The aim is to find the strain along [100] under uniaxial stress at which the transverse strain of TaNbN2 (Pm) reaches 0.28 %, within 0.05 %. This is determined by a series of PET-OMat-S calculations in UPET. Within this study, a crystal can be evaluated at -2, -1, +1 and +2 % only.

The initial setting is +2 %. This gives −0.53 %.

The result up to this point is too low. Given that a crystal that is stretched in one direction usually shrinks across it, the setting +1 % is examined next. It gives −0.27 %.

According to a linear estimate based on the last two runs, the target should be met at about −1.1 %. At −1 %, the nearest setting that can be used, the result is 0.27 %.

This value satisfies the tolerance, and the search therefore ends.